For ZrSiC2 (P6_3mc), the thickness of a film with (10-10) faces is sought at which the surface energy equals 1.426 J/m² within 0.020 J/m². The search uses PBEsol as implemented in VASP 6.6.1. Runs may be carried out at 5.7, 8.5, 11.4 and 14.2 Å, and at no other settings.

Starting at 11.4 Å yields 1.154 J/m².

That is too low, but which way to go is not yet known from one run. A trial at 8.5 Å gives 1.293 J/m².

The last step went the right way but not far enough, so the next run is at 5.7 Å, further on. It gives 1.426 J/m².

The result is within tolerance, which concludes the search.